### Screening crystals that contain cadmium for a target band gap

Among 14 crystals that contain cadmium, which reaches a band gap of 1.10 eV to within 0.10 eV? GPAW 26.7.0 calculations with r2SCAN, one candidate at a time, will tell. All crystal structures had been relaxed with PBEsol before these calculations. For all candidates, the mean atomic mass is known in advance:

| candidate | mean atomic mass (u) |
|---|---|
| MgGa4CdO8 (F-43m) | 39 |
| Cd2AsBr (P3m1) | 95 |
| CdSe (wurtzite) | 96 |
| Zn3CdTeSe3 (Cm) | 84 |
| CrCdFeCo (F-43m) | 70 |
| MgCd (Pmma) | 68 |
| In8CdAu (C222) | 123 |
| Ga2CdS4 (I-4) | 54 |
| KCdCl3 (cubic perovskite) | 52 |
| Cd4SeS3 (Pm) | 78 |
| Cd2TeSe (P-4m2) | 108 |
| CdPbTeSe (P3m1) | 132 |
| Zn3Cd3Te2Se3S (Cm) | 88 |
| Cd4Se3S (Cm) | 90 |

In earlier results for crystals that contain cadmium, mean atomic masses and band gaps mostly move in opposite directions: a higher mean atomic mass, a smaller band gap. The selection follows this trend.

Starting with Zn3Cd3Te2Se3S, the band gap comes out at 1.46 eV.

Too high, so next comes a crystal with a higher mean atomic mass: CdSe, at 96 u. It gives 1.13 eV.

That is the crystal sought. Search complete after two runs.